Which of these 11 single layers that contain sulfur has an electron affinity of 4.644 eV, within 0.060 eV? I answered this with PBE calculations in GPAW 26.7.0, one candidate after another. The geometries come from an earlier relaxation with PBE+D3(BJ). Below is the band gap of each candidate, taken from earlier calculations.

```
candidate,band gap (eV)
GaS,2.5
WMoSe2S2,1.5
Sb2S3,1.4
W2MoS6,1.8
WS2,1.9
PtS2,1.8
Hf3TiSe7S,0.4
HfSnS4,0.2
ZrS2,1.0
Cu2WS4,1.6
ZrHf2S6,1.2
```

The choice is guided by earlier results for single layers that contain sulfur, where a larger band gap has mostly come with a smaller electron affinity.

1. Starting with ZrS2, I obtain an electron affinity of 5.377 eV.
2. That is too high, so I take a crystal with a larger band gap: Cu2WS4, with 1.6 eV. It gives 4.059 eV.
3. Going by a straight line through the last two results, the target lies near a band gap of 1.3 eV. The closest remaining candidate is Sb2S3, at 1.4 eV, which gives 4.603 eV.

This is the crystal I was looking for.